Crystals that contain cadmium: finding a crystal by its mean nearest-neighbour distance

Which of these 10 crystals that contain cadmium reaches a mean nearest-neighbour distance of 2.538 Å? A miss of up to 0.030 Å is allowed. We compute the mean nearest-neighbour distance of one candidate after another, using r2SCAN+D3(BJ) in VASP.

For each candidate we already have the mean atomic mass:

| candidate | mean atomic mass (u) |
|---|---|
| K2CdH2Br2 (P4/mmm) | 50.3 |
| Mg2CdBi2 (P-3m1) | 115.8 |
| Ga2CdSiO6 (P-6m2) | 37.6 |
| In2CdSnO6 (P-3m1) | 55.7 |
| RbCdCl3 (cubic perovskite) | 60.8 |
| CdSnS2 (R3m) | 73.8 |
| MgCdTe2 (R3m) | 98.0 |
| CdSe (rock salt) | 95.7 |
| ZnCdBr2Cl2 (Cm) | 68.1 |
| Ga2CdAs2 (Cmmm) | 80.3 |

Among crystals that contain cadmium, a higher mean atomic mass mostly goes with a larger mean nearest-neighbour distance. We use this to choose the next candidate.

We begin with MgCdTe2. It gives 2.791 Å. That is too high. So we pick a crystal with a lower mean atomic mass: Ga2CdAs2, whose mean atomic mass is 80.3 u. It gives 2.619 Å. Drawing a straight line through the last two results suggests a mean atomic mass of about 72.0 u. Next is CdSnS2, which comes nearest with 73.8 u. It returns 2.538 Å. This is the crystal we were looking for.